The aim is to find, among 9 crystals of space group I4mm, one with a density of 3.01 g/cm³ to within 0.30 g/cm³. Each candidate is calculated in turn with PBE in the unnamed code. The table below lists the mean atomic mass of each candidate, which is already known:

```
candidate,mean atomic mass (u)
IrRuSi3,75.5
SnTe,123.2
Mg2BeS3,25.6
GdN,85.6
Co5Ge7,66.9
BaB,74.1
AgCl,71.7
AlOsB,76.0
GaSb,95.7
```

In earlier results for crystals of space group I4mm, the mean atomic mass and the density mostly rose together, with a higher mean atomic mass matching a higher density. This informs which candidate comes next. The calculation for GdN, the first candidate, yields a density of 9.18 g/cm³. This is too high, so the next candidate has a lower mean atomic mass: Mg2BeS3, with 25.6 u. It gives 2.09 g/cm³. To raise the value, the next candidate has a higher mean atomic mass. This is Co5Ge7 at 66.9 u, giving 7.87 g/cm³. The search ends without a match. From the results so far and the rule that guided the search, the wanted crystal should have a mean atomic mass between 25.6 u and 66.9 u, but none of the untried candidates lies in that range. The closest result was that of Mg2BeS3, at 2.09 g/cm³.